### Search among sheets that contain antimony for a given ionisation energy

Target ionisation energy: 5.01 eV, within 0.05 eV. Candidates: 9 sheets that contain antimony. Calculated one by one, rev-vdW-DF2, CP2K 2026.2.

Known from earlier runs: the mean nearest-neighbour distance of each candidate. See the table.

```
candidate           form  mean nearest-neighbour distance (Å)
SnSb2Te4    single layer                                 3.10
BiSbS3      single layer                                 2.69
BiSbTe3     single layer                                 3.06
AlCuSb4Te8      2 layers                                 2.92
InGeSbSe4   single layer                                 2.74
GeSb2Te4    single layer                                 3.01
YGeSbSe4    single layer                                 2.72
SbSBr       single layer                                 2.81
GeBiSbSe4   single layer                                 2.79
```

We pick using a trend seen before in sheets that contain antimony. Those with a larger mean nearest-neighbour distance mostly have a lower ionisation energy. The trend is not assumed beyond sheets that contain antimony. Run 1 is BiSbTe3. Its ionisation energy comes out at 5.24 eV. Over target, so larger mean nearest-neighbour distance next. Candidate SnSb2Te4, mean nearest-neighbour distance 3.10 Å. Result: 4.98 eV. So this crystal meets the target of 5.01 eV. Search finished after two runs.